Which of 15 crystals that contain hafnium has a mean nearest-neighbour distance of 1.895 Å, within 0.020 Å? The mean nearest-neighbour distance is calculated with SevenNet-l3i5 in SevenNet, one candidate at a time. Already available for each candidate is its mean atomic mass, as follows.

| candidate | structure | mean atomic mass (u) |
|---|---|---|
| HfSi3Ge2Sn2O16 | Pmm2 | 37.6 |
| Zr2HfGeS8 | P-42m | 57.5 |
| Sr3Hf2O7 | I4/mmm | 61.0 |
| HfTiV2O8 | Cm | 38.0 |
| Mg2Hf3O8 | P6_3mc | 54.8 |
| ZrHfO4 | P-4m2 | 55.6 |
| HfSiGe2O8 | P2/m | 40.0 |
| ZrHf3O8 | P1 | 62.9 |
| HfSnO4 | P-42_1m | 60.2 |
| HfTiMn2O6 | R3 | 43.2 |
| Zr2Hf2C3N | R-3m | 73.7 |
| HfTi2VO8 | P-1 | 37.8 |
| HfSnO4 | Cmmm | 60.2 |
| ZrHfN2F2 | P-4m2 | 56.0 |
| Hf2Sn2SeS7 | Cm | 74.8 |

The choice rests on earlier results for crystals that contain hafnium, in which a higher mean atomic mass mostly comes with a larger mean nearest-neighbour distance.

The search starts with ZrHf3O8, which gives 2.087 Å.

That lies above the target. Choosing a lower mean atomic mass leads to Mg2Hf3O8, at 54.8 u, which gives 2.063 Å.

That is too high, so a crystal with a lower mean atomic mass comes next: HfTiMn2O6, with 43.2 u. It gives 2.002 Å.

The result is too high. Next is HfSi3Ge2Sn2O16, whose mean atomic mass is lower at 37.6 u, and it gives 1.851 Å.

A linear estimate puts the target near a mean atomic mass of 39.2 u, so HfSiGe2O8, the nearest remaining at 40.0 u, comes next. The result is 1.884 Å.

Its result matches the target of 1.895 Å within the tolerance, and the search stops after five runs.